For 15 crystals of space group I4/mmm, the heat capacity at 300 K is calculated successively with PBEsol in Quantum ESPRESSO 7.5 until one is found with a value of 9.09 J/(K·mol of atoms), within 0.60 J/(K·mol of atoms). The table below gives the mean atomic mass, known in advance, for every candidate.

```
candidate,mean atomic mass (u)
TaSi2,79.04
HfH2,60.17
YRu2Si2,69.44
YAg2,101.55
YAu2,160.95
Cs2HgO2,99.68
ZrPd2,101.35
Zr2HfCN2,66.83
HfTi3H8,27.51
TaW2,182.88
NbAl3,43.46
Ti2VC3,30.45
YRu2Ge2,87.26
ZrH2,31.08
Sr2ZnN2,53.73
```

The choice of candidates rests on earlier findings for crystals of space group I4/mmm, according to which their mean atomic masses and heat capacities at 300 K mostly increase together. The initial candidate, Ti2VC3, gives a value of 17.48 J/(K·mol of atoms). Because this value is above the target, the next calculation concerns HfTi3H8, whose mean atomic mass is lower, at 27.51 u. It returns 9.46 J/(K·mol of atoms). The value lies within the tolerance of the target, and the crystal sought has been identified after two runs.